Which of 11 crystals that contain zinc has a band gap of 2.067 eV, to within 0.080 eV? Each candidate is calculated in turn with WC in SIESTA 5.4.2.

The candidates are listed below with their mean atomic mass, which is already known.

```
candidate     structure  mean atomic mass (u)
MgZn2CdTe3Se         Pm                  91.2
MgZn2SeS2         I-4m2                  49.7
Mg2Zn3CdSe6        P3m1                  69.2
Zn4HgSe2S3           Cm                  71.6
ZnSe          NiAs type                  72.2
K4ZnAs2          C222_1                  53.1
Zn5SeS4              Cm                  53.4
ZnCdTeSe           P3m1                  96.1
Zn5Ga             P-6m2                  66.1
LiZn4Bi2P        P4/mmm                  89.7
Mg2Zn2SeS3         P3m1                  44.3
```

For crystals that contain zinc, previous results suggest that the band gap is mostly smaller when the mean atomic mass is higher, and the candidates are chosen with this in mind.

Mg2Zn3CdSe6 is tried first and gives 1.165 eV.

This is too low, so a crystal with a lower mean atomic mass is tried next: MgZn2SeS2, whose mean atomic mass is 49.7 u. It gives 2.035 eV.

With this result the crystal sought has been found, and the search ends.